Mean nearest-neighbour distance of Ga3Co2Ir (P4/mmm) as a function of pressure

We look for the pressure at which Ga3Co2Ir (P4/mmm) has a mean nearest-neighbour distance of 2.490 Å. A deviation of up to 0.002 Å is accepted. Each run is a PET-OMat-S calculation with UPET. Runs can be done at 0, 3, 6 and 9 GPa and nowhere else. Any answer has to come from one of these settings.

Run 1 is at 0 GPa and gives 2.528 Å. The search stands at a value that is too high. It is known that pressure usually brings the atoms closer together. Following that, the next setting is 6 GPa. It gives 2.502 Å. A straight line through the last two points hits the target near 8.8 GPa. Running at 9 GPa, the closest setting, gives 2.490 Å. This value is close enough to the target of 2.490 Å. The search took three runs.